Among 11 crystals of three elements, one with a mean nearest-neighbour distance of 1.878 Å, within 0.040 Å, is sought. Each candidate gets a separate PBEsol calculation in VASP 6.6.1. The table lists the known mean atomic mass of each candidate.

| candidate | structure | mean atomic mass (u) |
|---|---|---|
| Co2NiPd2 | R3m | 78 |
| GaInSb2 | P4/mmm | 107 |
| W2Mo5N7 | P-6m2 | 68 |
| CrAgSe2 | R3m | 79 |
| CdAg2Pb | Heusler | 134 |
| Ge2B12C | Cm | 19 |
| TaNb3S8 | P2/m | 60 |
| InAgAu | half-Heusler | 140 |
| ZrHfSe4 | Pmmn | 98 |
| KRhO2 | R-3m | 44 |
| Al2Cu5Rh | R-3m | 59 |

The choice draws on earlier results for crystals of three elements: there, a higher mean atomic mass usually comes with a larger mean nearest-neighbour distance.

For InAgAu, the first candidate, the mean nearest-neighbour distance comes out as 2.757 Å. Above the target. Next is Al2Cu5Rh, whose mean atomic mass is lower at 59 u, giving 2.458 Å. Since the result lies above the target, Ge2B12C comes next, with a lower mean atomic mass of 19 u. Its value is 1.705 Å. A higher mean atomic mass should raise the result, so KRhO2 (44 u) follows and gives 2.208 Å. After four runs, the search stops without a result. The results and the search rule place the wanted mean atomic mass between 19 u and 44 u. None of the untried candidates lies in this interval. The nearest value came from Ge2B12C: 1.705 Å.